# How I found the biaxial strain in the (001) plane for a chosen volume per atom in Sc3InN4 (Pm-3m)

At what biaxial strain in the (001) plane does Sc3InN4 (Pm-3m) reach a volume per atom of 11.54 Å³, within 0.02 Å³? I worked it out with WC calculations in SIESTA. For this I'm restricted to runs at -2.4, -1.6, -0.8 and 0 %.

My first run was at 0 %, which gives 11.67 Å³.

The result so far is too high, and stretching a crystal usually gives it more volume. That points to -0.8 %, and the run there gave 11.54 Å³. That falls inside the tolerance, and the search took two runs in total.